# Finding a crystal with a given elastic constant C33 among crystals that contain vanadium

In this example we search among 13 crystals that contain vanadium. The goal is an elastic constant C33 of 253.1 GPa, within 20.0 GPa. We run PET-OMat-S calculations in UPET 0.3.1, one candidate after another.

We already know the formation energy for every candidate from earlier calculations. Here they are.

```
candidate          formation energy (eV/atom)
VZnCu2S4 (I-4)                         -0.573
VCu8 (I4/mmm)                           0.097
Zr2Ti2VN5 (R3m)                        -1.591
VWN2 (P-3m1)                           -0.713
VCrMo4N6 (P3m1)                        -0.600
ZrVC2 (P4/mmm)                         -0.500
ZrVN2 (P3m1)                           -1.357
Sc2V2SiGe (P4mm)                       -0.631
VRu4Ge (P-6)                            0.051
V2NiPtSi2 (R3m)                        -0.396
Hf2TiVN4 (I4/mmm)                      -1.576
VMnC (I-4m2)                           -0.209
V2GaC (R3m)                            -0.522
```

For crystals that contain vanadium, a higher formation energy mostly goes with a lower elastic constant C33. Earlier results show this. It helps us pick the next candidate.

Let us begin with VCrMo4N6. Its elastic constant C33 is 719.5 GPa.

The value lies above the target. The next candidate should have a higher formation energy. VRu4Ge has 0.051 eV/atom, and it gives 251.0 GPa.

This crystal fits. The search is over.